### Density of AuSb2 (Pa-3) as a function of pressure

This run series determines the pressure at which the density of AuSb2 (Pa-3) reaches 10.46 g/cm³, within 0.07 g/cm³. Each run is a PBEsol calculation in VASP. Calculations are restricted to the settings 0, 2, 4 and 8 GPa.

The search starts at 2 GPa. The result is 10.07 g/cm³. The current value is too low. It is known that pressure raises the density. The search therefore moves to 8 GPa, which gives 10.64 g/cm³. The results at 2 GPa and 8 GPa bracket the target. The next run therefore uses 4 GPa, which lies between them. It gives 10.27 g/cm³. Between 4 GPa and 8 GPa there is no further setting to try. The target of 10.46 g/cm³ falls between their two results, but both miss the tolerance. The best available setting is 8 GPa, which gives 10.64 g/cm³. A linear estimate puts the target at roughly 6.1 GPa.